# Selecting one of the crystals that contain hafnium by its minimum direct gap

Among 15 crystals that contain hafnium, I looked for one with a minimum direct gap of 3.1 eV (within 0.1 eV), calculating candidates one by one with PBEsol in GPAW 26.7.0.

From earlier calculations, the formation energy is already available for all candidates:

```
candidate   structure  formation energy (eV/atom)
HfSiO4          P-4m2                     -2.6568
HfSiO4         P6_3mc                     -2.9846
Zr2HfSiO8         I-4                     -3.3383
Sr2HfPbO6        Amm2                     -2.5321
Mg2HfTiO6        P4mm                     -2.8191
ZrHf3O8          Pmmm                     -3.4966
Hf2SiGeO8        P2/m                     -2.7545
Hf2GeSnO8        Cmm2                     -2.5723
Hf2TiSnO8          P2                     -2.9482
HfTiSiGeO8      I-4m2                     -2.4728
SrHfSe3          P4mm                     -1.4366
Hf3TiO8         I-42m                     -3.4157
Zr2HfPb3S9       Cmmm                     -0.9809
HfGe4SnO8        P2/m                     -1.7445
HfSiGe2O8          P3                     -2.2453
```

Among crystals that contain hafnium, a higher formation energy has generally gone together with a smaller minimum direct gap in earlier results. The selection here is guided accordingly. The first candidate is Hf2SiGeO8, with a calculated minimum direct gap of 1.7 eV. Too low, so ZrHf3O8 was next, as its formation energy of -3.4966 eV/atom is lower. The result was 3.6 eV. Draw a straight line through the last two points. It reaches the target at a formation energy of roughly -3.3013 eV/atom. Zr2HfSiO8, at -3.3383 eV/atom, is the closest match left. It gives 4.2 eV. Contrary to the expected trend, Zr2HfSiO8 took the result further from the target. The formation energy alone does not decide the outcome. Since the result is above the target, I chose a crystal with a higher formation energy, namely Mg2HfTiO6 (-2.8191 eV/atom), which gave 3.1 eV. With this result, the crystal sought has been found, after four runs.